The aim is to find the pressure at which Si (diamond) has a volume per atom of 19.77 Å³ within 0.03 Å³, using SCC-DFTB calculations in DFTB+ 25.1. Runs are available only at 0, 1, 2 and 3 GPa.

We begin at 0 GPa and obtain 20.34 Å³. The current value is too high, and pressure lowers the volume per atom. This points to 1 GPa as the next setting. It gives 20.14 Å³. The last two results, joined by a straight line, point to about 2.9 GPa. We run the nearest available setting, 3 GPa, and obtain 19.76 Å³. This is within the tolerance, and the search ends.